This part records a search among 14 crystals that contain calcium for a formation energy of -2.282 eV/atom, within 0.100 eV/atom. Each candidate was calculated on its own with SevenNet-l3i5 in SevenNet 0.13.0.

Each candidate's mean nearest-neighbour distance is known from earlier calculations and is given in the following table.

| candidate | structure | mean nearest-neighbour distance (Å) |
|---|---|---|
| Sr2CaMgC4O12 | Pm | 1.52 |
| CaGeH2O4 | I-42d | 1.44 |
| CaPd2AsP | P4mm | 2.53 |
| SrCa2P2 | P-3m1 | 2.93 |
| Ca2In2O5 | Ima2 | 2.15 |
| SrCaPb2O6 | I-42m | 2.26 |
| CaCd2P2 | P-3m1 | 2.72 |
| CaMgF4 | Cmmm | 2.07 |
| Ca2TaAlO6 | P4/mmm | 2.05 |
| Ba3CaSi8 | Cmmm | 2.72 |
| Ca2ZrSnO6 | Amm2 | 2.12 |
| CaF2 | fluorite | 2.39 |
| Ca5Te4O | I4/mmm | 2.81 |
| Ca2NbBiO6 | I4/m | 2.14 |

For crystals that contain calcium, the earlier data suggest a pattern: the mean nearest-neighbour distance and the formation energy mostly rise together. So when I needed a higher formation energy, I looked at candidates with a larger mean nearest-neighbour distance.

I started with Ca2ZrSnO6, whose formation energy came out as -2.621 eV/atom.

The result was below the target, so the next run was SrCaPb2O6, with its larger mean nearest-neighbour distance of 2.26 Å. It gave -1.672 eV/atom.

A straight line through the last two results puts the target at a mean nearest-neighbour distance of about 2.17 Å. Of the candidates left, Ca2In2O5 comes nearest with 2.15 Å, and it gave -2.129 eV/atom.

From a linear estimate through the last two results, the target lies near a mean nearest-neighbour distance of 2.11 Å. The closest remaining candidate is Ca2NbBiO6, at 2.14 Å. It gave -2.330 eV/atom.

This crystal is the one I was looking for, so the search ends here.